K2Te (antifluorite): finding the biaxial strain in the (001) plane that gives a chosen band gap

We seek the biaxial strain in the (001) plane at which the band gap of K2Te (antifluorite) comes to 2.982 eV, within 0.003 eV. Each run is a calculation with HSE06@PBE in GPAW 26.7.0. The crystal structures had been relaxed beforehand with a different method, PBEsol. The settings open to calculation are -2, -1, 0, +1 and +2 %.

A first calculation at 0 % gives 2.971 eV. This is too low. One run does not show which way to go, so a second run follows at +1 %. It gives 2.922 eV.

That step took the result in the wrong direction. At -2 %, on the opposite side, the value is 2.991 eV. Since the target falls between the values at -2 % and 0 %, we try -1 %. The result is 2.983 eV. The tolerance is satisfied. The search therefore ends.

For reference, the next table records every run in this section. The rows follow the order in which the runs were made.

```
strain (%)  band gap (eV)
0                   2.971
1                   2.922
-2                  2.991
-1                  2.983
```